AlNi (CsCl type): setting the mean nearest-neighbour distance by biaxial strain in the (001) plane

The question is which biaxial strain in the (001) plane brings the mean nearest-neighbour distance of AlNi (CsCl type) to 2.488 Å, within 0.001 Å. Calculations with PBEsol in the unnamed code answer it. Runs are possible only at 0, +0.75, +1.5 and +2.25 %.

The search starts at 0 %. The result is 2.479 Å. So far the result is too low. Since stretching a crystal usually moves its atoms apart, the next setting is +0.75 %. It gave 2.482 Å. Fitting a straight line to the last two points puts the target at about +2.25 %. The run at +2.25 %, the nearest option, gives 2.495 Å. A straight line through the last two results points to roughly +1.44 %. The next run uses +1.5 %, the nearest setting. It yields 2.488 Å. This meets the target of 2.488 Å within the tolerance. The search stops after four runs.